The goal is a surface energy of 1.026 J/m², within 0.080 J/m². We test 13 films with (010) faces one by one, using optB88-vdW in CP2K.

For each candidate, the mean nearest-neighbour distance is known from earlier calculations. The values are as follows.

| candidate | crystal structure | film | mean nearest-neighbour distance (Å) |
|---|---|---|---|
| TiWO4(010) | Cmmm | 10.3 Å | 1.9430 |
| Nb2AsP(010) | Imm2 | 6.8 Å | 2.5357 |
| SnS(010) | Pnma | 8.0 Å | 2.5818 |
| RbAuI3(010) | C2/m | 11.8 Å | 2.8970 |
| YIrC2(010) | Amm2 | 11.6 Å | 1.8465 |
| Li2O(010) | Pnma | 4.6 Å | 1.8401 |
| TiGe2(010) | Fddd | 10.7 Å | 2.6405 |
| PtI2(010) | P2_1/c | 12.8 Å | 2.6494 |
| Sc2GeTe2Se2(010) | Imm2 | 8.7 Å | 2.6875 |
| LaCO(010) | C2/m | 7.9 Å | 1.9612 |
| Al4SbAs2P(010) | Cm | 10.2 Å | 2.4443 |
| CsI3(010) | Pnma | 10.2 Å | 3.2073 |
| ZrTiO4(010) | P2_12_12 | 12.8 Å | 1.9240 |

In earlier results for films with (010) faces, a lower surface energy mostly comes with a larger mean nearest-neighbour distance. Candidates are chosen with this in mind.

For TiWO4(010), the first candidate, the surface energy is 1.143 J/m².

Too high, so a crystal with a larger mean nearest-neighbour distance is tried: LaCO(010), at 1.9612 Å, which gives 1.061 J/m².

The result is close enough to 1.026 J/m², so this is the crystal looked for.